## Search over biaxial strain in the (001) plane for the density of CoNiSiGe (Pm)

CoNiSiGe (Pm): the biaxial strain in the (001) plane that gives a density of 7.40 g/cm³ within 0.01 g/cm³ is sought. Each run uses PBEsol in VASP. The grid of settings is fixed at -1, -0.5, 0, +0.5 and +1 %, so every run has to use one of these.

Starting at +0.5 %: 7.36 g/cm³.
Current result: too low. Because stretching a crystal usually lowers its density, 0 % is the setting to try next. The run gives 7.40 g/cm³.
Close enough to the target of 7.40 g/cm³. Search finished.